Runs with HSE06 in the unnamed code are used to find the share of Pt replaced by Ni that brings the shear modulus of TiPtGe (half-Heusler) to 72 GPa, within 1 GPa. Calculations are available only at 0, 25, 50, 75 and 100 %.

The search starts at 50 %, which gives 81 GPa. A second run is needed to find the direction, as the value is too high. At 25 % it gives 77 GPa. Since the last step fell short, the search moves on to 0 %, which gives 72 GPa. This meets the target of 72 GPa within the tolerance after three runs.